Calculations with PBEsol in VASP 6.6.1 serve to establish the share of Sc replaced by Ti at which ScRu (CsCl type) attains a lattice parameter a of 3.0466 Å, within 0.0060 Å. The available runs are restricted to the settings 0, 25, 50, 75 and 100 %.

The first run, at 50 %, gives 3.1019 Å. The result lies above the target. To establish the direction, a second calculation is carried out at 75 %, which yields 3.0730 Å. From the last two runs, a linear estimate puts the target at approximately 98 %. The next run is therefore at 100 %, the nearest setting available, and gives 3.0442 Å. The result agrees with the target of 3.0466 Å within the tolerance, so no further run is needed.

All calculations are collected in the following table, in order of execution.

| share replaced (%) | a (Å) |
|---|---|
| 50 | 3.1019 |
| 75 | 3.0730 |
| 100 | 3.0442 |